For Li3NbS4 (P-43m), the mean nearest-neighbour distance depends on share of Li replaced by Ag. The aim is a value of 2.381 Å, within 0.002 Å. The calculations are done with PBEsol in VASP. The settings at which a calculation may be performed are restricted to 0, 33.3, 66.7 and 100 %.

At 100 %, the first run yields 2.396 Å. An end setting was tried first, and the value was too high. The remaining settings all lie on one side of it. Next comes 33.3 %, which gives 2.367 Å. Draw a straight line through the last two results. It meets the target near 65 %. The closest setting is 66.7 %, which gives 2.380 Å. This is within the tolerance. The search ends here.